## Selecting, from crystals that contain molybdenum, a crystal of given Debye temperature

Calculations with PET-OMat-S in UPET are used to find, among 12 crystals that contain molybdenum, a crystal with a Debye temperature of 391.67 K, within 20.00 K. The candidates are treated one at a time. The following table lists the volume per atom of the candidates, taken from earlier calculations.

```
candidate,volume per atom (Å³)
Ta2CrMoN4 (P3m1),12.161
NbMo2CN2 (P-6m2),10.550
TaNbMo2P4 (Pmm2),15.277
Ta2W3MoC6 (Cm),10.847
MoPb2 (P6_222),22.543
Nb7MoN8 (Pmm2),10.807
Ti2CrAl12Mo (P4/mmm),15.255
Nb3AlRhMo3 (Pmm2),16.390
Zn6Mo (Fm-3m),16.423
TiTa2Mo3 (P4/mmm),16.533
Zr2Ru3MoSi3 (Amm2),15.375
Nb2Mo2SeS5 (Pm),17.820
```

The choice of candidates draws on earlier results for crystals that contain molybdenum, which indicate that a larger volume per atom mostly goes together with a lower Debye temperature.

The first candidate is TaNbMo2P4, with a Debye temperature of 517.70 K. This value is too high, so a crystal with a larger volume per atom is considered next: Nb2Mo2SeS5, whose volume per atom is 17.820 Å³. It gives 380.67 K. This crystal is therefore the one that was sought, and the search ends after two runs.